**What biaxial strain in the (001) plane gives Nb2SiC (P4/mmm) the wanted in-plane stress**

For Nb2SiC (P4/mmm) I look for the biaxial strain in the (001) plane that brings the in-plane stress to -5.296 GPa, give or take 1.000 GPa, using PBEsol in SIESTA. My calculations are restricted to -2, -1, +1 and +2 %, so the answer has to come from those runs.

The first setting I try is +1 %. Result: 4.975 GPa.

The last result is too high, and more stretching needs more tensile stress. I therefore chose -2 % as the next setting. Result: -12.104 GPa.

Drawing a straight line through the last two results, I expect the target near -0.8 %. I run the closest setting, -1 %, and get -5.716 GPa.

The result matches the target of -5.296 GPa closely enough, so I end the search.

Below is each run from the steps above, kept in the order I carried them out.

| strain (%) | in-plane stress (GPa) |
|---|---|
| 1 | 4.975 |
| -2 | -12.104 |
| -1 | -5.716 |